Our question is which of 11 crystals of four elements has a formation energy equal to -3.37 eV/atom, within a tolerance of 0.10 eV/atom. We answer it by calculating one candidate at a time, with r2SCAN in VASP.

The following table gives the mean nearest-neighbour distance for every candidate. These values were obtained in earlier calculations.

| candidate | structure | mean nearest-neighbour distance (Å) |
|---|---|---|
| V2W2Si5Ge3 | Pm | 2.56 |
| Li3ScCl4F2 | I4/mmm | 2.16 |
| Si4Ge6SnPb | Pm | 2.43 |
| Al3B2As3P2 | R3m | 2.20 |
| ZrTiSiGe | Pmmm | 2.69 |
| Mg2ZnCd5O8 | Pm | 2.06 |
| HfTi2NbO8 | Imm2 | 1.99 |
| HfCoNiSi2 | P4/nmm | 2.36 |
| NiCu4AgSn2 | Pm | 2.63 |
| NaTi2BiO6 | Fm-3m | 2.09 |
| AlIn2BAs4 | Cm | 2.33 |

Earlier results for crystals of four elements show that those with a larger mean nearest-neighbour distance mostly have a higher formation energy. We use this trend to guide our choice. A first calculation is made for Li3ScCl4F2. The result is -2.58 eV/atom. This is too high, so we next choose a crystal with a smaller mean nearest-neighbour distance: HfTi2NbO8, whose mean nearest-neighbour distance is 1.99 Å. It gives -3.35 eV/atom. This is the crystal we were looking for, and the search ends here after two runs.